I look for the share of Al replaced by B at which the lattice parameter a of Al5GaAs6 (Cm) comes to 13.662 Å, within 0.090 Å, using PET-OMat-S in UPET. Only the settings 0, 20, 60, 80 and 100 % can be calculated here.

The run at 20 % comes first and gives 14.720 Å.

As the value is too high and one run leaves the direction open, my second run is at 80 %, with 13.618 Å.

With this, the search is done. The result is within the tolerance, and it took two runs.